The objective is to find, among 10 crystals that contain boron, a crystal whose mean nearest-neighbour distance is 1.595 Å within 0.020 Å. Each candidate is calculated separately with rev-vdW-DF2 in VASP 6.6.1. The table below lists the known mean atomic mass for each candidate.

\begin{tabular}{lrr}
\hline
candidate & structure & mean atomic mass (u) \\
\hline
BTe & P-3m1 & 69.20 \\
Ga2InB3As6 & P3m1 & 61.35 \\
GaB3N4 & Imm2 & 19.77 \\
InB5P2N4 & Cm & 23.90 \\
B2PN & C2/m & 16.65 \\
B2SbN3 & P-3m1 & 30.90 \\
GaIn2BN4 & Pmm2 & 45.78 \\
Ga2InBN4 & P-6m2 & 40.14 \\
GaBP2 & Aem2 & 35.62 \\
AlB3N4 & Pm & 14.43 \\
\hline
\end{tabular}

The selection relies on a trend seen in earlier results for crystals that contain boron: those with a higher mean atomic mass mostly have a larger mean nearest-neighbour distance.

The search begins with AlB3N4. Its mean nearest-neighbour distance is calculated as 1.543 Å.

With the result too low, a candidate with a higher mean atomic mass is selected, namely B2PN at 16.65 u. It yields 1.562 Å.

The result lies below the target, so GaB3N4 is taken next because of its higher mean atomic mass of 19.77 u. It gives 1.508 Å.

Contrary to the rule of thumb, the result for GaB3N4 is further from the target than before. This shows that the mean atomic mass is not all that matters, and the search goes on. Since the result falls short of the target, the next candidate should have a higher mean atomic mass. This is InB5P2N4 (23.90 u), which gives 1.588 Å.

This is the crystal that was sought, and the search ends.